## Which of the crystals that contain nitrogen has the net spin moment per atom we want?

I look among 12 crystals that contain nitrogen for one with a net spin moment per atom of 1.249 μB, within 0.060 μB. Each candidate is calculated separately with r2SCAN in VASP. For the structures themselves I relied on a prior relaxation with PBE. For each candidate, the density of states near the Fermi level is known from earlier work, and I collect the values in the following table.

```
candidate,DOS within 0.2 eV of the Fermi level (states/eV per atom)
ZrHfCr2N4 (P2/m),0.2
Mn3GaN (Pm-3m),0.6
RbAlCuN2 (P-4m2),0.1
Mn6PdRuN2 (P4/mmm),0.8
Co2IN (P3m1),0.9
SrMnNO2 (P4/mmm),0.2
ZrHfNb2VN5 (Imm2),0.5
Mn3Fe3Sn2N2 (P-4m2),0.8
Ti2CrN3 (P-3m1),0.4
Fe2Co2N (P4/mmm),0.7
VMnN2 (R-3m),0.6
ZrTiCrN3 (P3m1),0.3
```

To pick candidates, I rely on what earlier results show for crystals that contain nitrogen: those with a higher density of states near the Fermi level mostly have a larger net spin moment per atom. I begin the search with ZrHfCr2N4 and obtain 0.513 μB. The result is below the target. I therefore choose ZrHfNb2VN5, with a higher density of states near the Fermi level of 0.5 states/eV per atom, and get 0.000 μB. The result for ZrHfNb2VN5 moved away from the target, against the rule of thumb, so density of states near the Fermi level is not all that counts. I continue the search. Since the value is too low, I move to Co2IN, whose density of states near the Fermi level is higher at 0.9 states/eV per atom. The result is 1.244 μB. It matches the target of 1.249 μB within the tolerance, so this is the crystal I was looking for.